At which biaxial strain in the (0001) plane does the in-plane stress of TaSe2 (CdI2 type) reach −1.6 GPa, within 0.3 GPa? I answer this with rev-vdW-DF2 calculations in VASP. I can run calculations only at the following settings: -2, -1, +1 and +2 %.

I start at −2 % and obtain −3.3 GPa.

Result so far: too low. It is known that more stretching needs more tensile stress, which points to +1 %. That run gives 1.5 GPa.

The linear estimate from the last two runs is about −0.9 %. I run the closest setting, −1 %, and get −1.6 GPa.

That is within the tolerance, so the search ends here.